**InCuO2 (R-3m): dependence of the maximum zone-centre phonon frequency without LO shift on biaxial strain in the (0001) plane**

Target: a maximum zone-centre phonon frequency without LO shift of 664.49 cm⁻¹ (tolerance 0.60 cm⁻¹) for InCuO2 (R-3m), adjusted through the biaxial strain in the (0001) plane. Method: r2SCAN, the unnamed code. Calculations are available only at 0, +0.75, +1.5 and +2.25 %.

The initial calculation at 0 % yields 671.88 cm⁻¹. A value that is too high at the very end of the range leaves only the settings on one side to be tried, and the search accordingly moved to +0.75 %, where the result was 668.91 cm⁻¹. The previous change moved the value toward the target without reaching it. Continuing in the same direction, the run at +2.25 % gives 663.19 cm⁻¹. Since the results at +0.75 % and +2.25 % bracket the target, +1.5 % was chosen next. It gives 666.06 cm⁻¹. The search ends without a setting within the tolerance. The target of 664.49 cm⁻¹ falls between the results at +1.5 % and +2.25 %, which are neighbours. Of these, +2.25 % comes closest with 663.19 cm⁻¹. A linear estimate puts the target at about +1.91 %.